I ask which of 11 crystals that contain germanium has a formation energy of -1.927 eV/atom, within 0.090 eV/atom, and calculate the formation energy for one candidate at a time with PBE in the unnamed plane-wave code.

From earlier calculations, the candidates have the volumes per atom shown here.

| candidate | volume per atom (Å³) |
|---|---|
| HfGe2SnO8 (Cm) | 12.540 |
| Sc2SiGeO7 (Cm) | 12.288 |
| Hf4Co7Ge6 (Im-3m) | 14.210 |
| Hf5GeN8 (Pm) | 15.600 |
| ZrHfTi2Si3Ge (Pm) | 16.580 |
| MgGeAs2 (Pna2_1) | 25.583 |
| HfNbSiGeO8 (Cm) | 11.924 |
| Zn2GeSnN4 (Pc) | 12.806 |
| Pd4SiGe (P-6m2) | 14.881 |
| SiGeSn2O8 (Cmm2) | 10.645 |
| Li2GeO3 (Cmc2_1) | 11.008 |

For crystals that contain germanium, earlier results show that a higher formation energy mostly comes with a larger volume per atom. This guides my choice among the candidates. The first candidate is Pd4SiGe, and its formation energy comes out as -0.439 eV/atom. The value exceeds the target. Next comes Li2GeO3, with a smaller volume per atom of 11.008 Å³, and it gives -1.968 eV/atom. This crystal fits -1.927 eV/atom, and it ends the search after two runs.